# Step by step: matching a target electron affinity among films with (11-20) faces

Among 8 films with (11-20) faces, we look for one whose electron affinity comes to 1.52 eV, allowing 0.10 eV either way. We calculate the electron affinity with vdW-DF-cx in SIESTA, one crystal at a time.

For each candidate, the band gap is already known from earlier calculations. The table that follows lists them.

| candidate | crystal structure | film | band gap (eV) |
|---|---|---|---|
| SrCd2SbP(11-20) | P3m1 | 6.8 Å | 0.48 |
| InCuO2(11-20) | R3m | 3.5 Å | 0.64 |
| Al2CuAgO4(11-20) | P-6m2 | 5.8 Å | 1.17 |
| KCaCO3F(11-20) | P-6m2 | 7.7 Å | 4.21 |
| GaInTe2(11-20) | R-3m | 4.3 Å | 0.66 |
| InGaZnO4(11-20) | R3m | 8.2 Å | 1.35 |
| LiCl(11-20) | wurtzite | 7.9 Å | 5.96 |
| LiAgCl2(11-20) | R3m | 4.0 Å | 3.51 |

Let us use what is already known about films with (11-20) faces. For these crystals, earlier results show that a larger band gap mostly comes with a smaller electron affinity, and this helps us decide which candidate to try.

First we take InCuO2(11-20), for which the electron affinity is 4.49 eV. The result is above the target. Moving to a larger band gap leads to KCaCO3F(11-20), whose band gap is 4.21 eV. The calculation gives 1.45 eV. KCaCO3F(11-20) meets the target with 1.45 eV. The search took two runs.